Matching a target transverse speed of sound within crystals that contain indium

Question: which of the 9 crystals that contain indium reaches a transverse speed of sound of 2.73 km/s, within 0.07 km/s? It is answered by calculating one candidate at a time with r2SCAN in the unnamed plane-wave code.

From earlier calculations, the candidates have the mean nearest-neighbour distances shown in the table.

| candidate | structure | mean nearest-neighbour distance (Å) |
|---|---|---|
| In2Se3 | Immm | 2.710 |
| Ga3InAs2P2 | Pm | 2.404 |
| AlIn3Sb3P | R3m | 2.600 |
| Al2InCuO4 | P-6m2 | 1.939 |
| AlIn3N4 | R-3m | 2.235 |
| MgGaInSe4 | R3m | 2.524 |
| GaIn2BiO6 | R3 | 2.074 |
| ScInCu2O4 | P-3m1 | 1.904 |
| Ga2In2SbP3 | Cmm2 | 2.476 |

To choose the next candidate, use the trend seen earlier for crystals that contain indium: those with a larger mean nearest-neighbour distance mostly have a lower transverse speed of sound. The first candidate is AlIn3Sb3P, with a transverse speed of sound of 2.29 km/s. Since the value is too low, the search moves to a smaller mean nearest-neighbour distance. The choice is Ga3InAs2P2 (2.404 Å), which gives 3.03 km/s. The straight line through the last two points meets the target at a mean nearest-neighbour distance near 2.483 Å. The candidate closest to this is Ga2In2SbP3 (2.476 Å): 2.79 km/s. Match found. The search is complete after three runs.